Finding the share of Al replaced by Ga that gives TiAl3O6 (R3) a target lattice parameter c

Calculations with PBEsol, done in Quantum ESPRESSO 7.5, are used to find the share of Al replaced by Ga at which the lattice parameter c of TiAl3O6 (R3) comes to 13.4792 Å, within a tolerance of 0.0200 Å. For reference, the available settings are 0, 33.3, 66.7 and 100 %, and no others.

Starting at 100 %, the calculation gives 13.5708 Å. A value above the target at the outermost setting leaves settings on one side only. The next, 33.3 %, yields 13.3451 Å.

A linear estimate from the last two runs puts the target near 73 %. The closest setting that can be used is 66.7 %, and it gives 13.4730 Å. The result meets the target within the tolerance, which ends the search after three runs.